# Finding a crystal with a chosen density among crystals of space group P-4m2

Our search covers 15 crystals of space group P-4m2. The target is a density of 5.403 g/cm³ with a tolerance of 0.100 g/cm³. Each step is one calculation with PET-OMAD-S in UPET. Each candidate comes with a known mean atomic mass, as listed here.

```
candidate     mean atomic mass (u)
LiZr2Sb3                     92.44
ZnHg3Te4                    147.19
In3CuSb2Se2                 101.18
ZnCd2HgS4                    77.38
Ca6As2Br3Cl3                 52.60
ZnCd3S4                      66.36
Al2Ga3InP6                   46.98
Ga3InAs4                     77.96
In3AgSb2Se2                 106.72
ZnSnAs2                      83.48
Cs2Pb2Br3Cl3                102.63
LuAlCdC2                     67.68
Li2ZnCdAs2                   56.92
NaAgHgTe2                   117.33
Al2Ga2Sb3N                   71.59
```

In earlier results for crystals of space group P-4m2, crystals with a higher mean atomic mass mostly show a higher density. The choice of candidate follows this trend. The search opens with Al2Ga2Sb3N, whose density turns out to be 5.075 g/cm³. The result falls short of the target. So we look for a higher mean atomic mass and take ZnCd2HgS4, with 77.38 u. Its result is 5.495 g/cm³. The result lies within the tolerance, so we have found the crystal we wanted after two runs.